Which of 10 crystals of space group Pm has a minimum direct gap of 2.488 eV, within 0.070 eV? The minimum direct gap is calculated for one candidate at a time with PBE in GPAW 26.7.0.

For all candidates, the mean atomic mass is known in advance. It is listed here.

\begin{tabular}{lr}
\hline
candidate & mean atomic mass (u) \\
\hline
Ge3Sn3N8 & 49 \\
Ta3B3N8 & 49 \\
Hf3Ge3N8 & 62 \\
Ta2NbPO10 & 46 \\
Cs3KAg2As2 & 100 \\
MgSnO2 & 44 \\
TaNbP2O10 & 35 \\
Cs3KAg2Sb2 & 112 \\
Mg3Zn5S8 & 41 \\
Cs3KAg2Bi2 & 134 \\
\hline
\end{tabular}

The choice is guided by earlier results for crystals of space group Pm. In these, a higher mean atomic mass mostly comes with a smaller minimum direct gap.

The first run is for Cs3KAg2Bi2. Its minimum direct gap is 0.745 eV.

This is too low. A crystal with a lower mean atomic mass is next: Ge3Sn3N8, with 49 u. It gives 0.537 eV.

The result for Ge3Sn3N8 moved away from the target, against the rule of thumb. The mean atomic mass is not all that counts. Since the result was too low, the search moved to TaNbP2O10, a crystal with a lower mean atomic mass of 35 u. Its value was 2.511 eV.

This crystal is the match. The search took three runs.